The aim is to find the share of Ge replaced by C at which Si5Ge3 (P-43m) has an estimated Vickers hardness of 7.1 GPa, to within 0.2 GPa. Runs are made with PET-OMAD-S in UPET. Only the following settings can be run: 0, 33.3, 66.7 and 100 %.

Starting at 33.3 %, the value comes out as 7.5 GPa.

Too high. One run alone does not tell which way to move, so a second run follows at 0 %, giving 7.1 GPa. That is close enough to the target 7.1 GPa, and the search ends after two runs.